The task was to set the share of S replaced by Se so that CdS (zinc blende) had a band gap of 0.794 eV, within 0.030 eV. Calculations with PBE in VASP answered it. The answer had to come from runs at 0, 25, 50, 75 and 100 %. Those were the only settings allowed.

First we tried 75 %. That gave 0.594 eV.

The result fell short. We needed a second point, so we ran at 25 %. The value was 0.865 eV.

The runs at 25 % and 75 % bracketed the target. The next run was at 50 %, in between. It gave 0.703 eV.

The search ended without a match. 25 % and 50 % sat next to each other, and the target of 0.794 eV lay between their results. Both missed the tolerance. 25 % was closer and gave 0.865 eV. Straight-line interpolation placed the target near 36 %.

All runs described above are collected here, in the order in which they were done.

```
share replaced (%)  band gap (eV)
75                          0.594
25                          0.865
50                          0.703
```